Tuning BaTiO3 (Amm2) to a chosen electronic permittivity by varying the strain along [100] under uniaxial stress

For BaTiO3 (Amm2), we look for the strain along [100] under uniaxial stress at which the electronic permittivity comes to 5.92 within 0.01. All runs use PBE and are done in VASP 6.6.1. Runs can be done at 0, +1.5, +3 and +4.5 %, but not at any setting in between or beyond.

The first run, at 0 %, gives 5.67.

Starting at one end of the range gave a value below what we want. From here the search can only go one way, so we try +3 %. The result is 5.85.

A linear estimate from the last two runs points to about +4.2 %. We use +4.5 %, the nearest setting we can run, and obtain 5.92.

That meets the target: at +4.5 % the result is 5.92, after three runs in total.